For NbSn3S8 (single layer), the task is to locate the biaxial strain in its plane that gives a work function of 5.988 eV, with a tolerance of 0.006 eV. The runs are done with PBE in CP2K. We cannot choose the setting freely, because runs are possible only at -1, -0.5, 0, +0.5 and +1 %.

The first run, at 0 %, gives 6.020 eV.

The result is too high, but from one point we cannot yet see the direction. A second run at -1 % gives 5.957 eV.

From a straight line through the two latest points, the target should lie near -0.51 %. The closest setting available, -0.5 %, yields 5.989 eV.

This agrees with the target within the tolerance, which concludes the search.

The following table summarises the runs made, keeping the order in which they were done.

```
strain (%)	work function (eV)
0	6.020
-1	5.957
-0.5	5.989
```